# Choice of share of P replaced by As to reach a specified lattice parameter c for MgSiP2 (I-42d)

For MgSiP2 (I-42d), the share of P replaced by As is sought at which the lattice parameter c equals 10.711 Å within 0.030 Å. The search uses PET-OMat-S as implemented in UPET 0.3.1. It should be borne in mind that the workflow permits runs at 0, 25, 50, 75 and 100 % alone.

A first calculation at 25 % returns 10.388 Å.
The value is too low. With only one point there is no indication of direction, so a second run follows at 0 %, giving 10.219 Å.
On a linear estimate from the two most recent runs, the target lies near 73 %. A run at 75 %, the nearest available setting, gives 10.725 Å.
This is within tolerance of the target, so the search ends here.